At which strain along [0001] under uniaxial stress does the mean nearest-neighbour distance of FeCo (R-3m) come to 2.523 Å, within 0.002 Å? I settle this with PET-OMat-S calculations in UPET. The set of settings I can compute is fixed to -1.5, -0.75, 0, +0.75 and +1.5 %, and no other setting can be checked.

Run 1 is at 0 %. It gives 2.507 Å.
The result so far is too low. Since stretching a crystal usually moves its atoms apart, I move to +1.5 %, which gives 2.522 Å.
With this the target is met, and I close the search after two runs.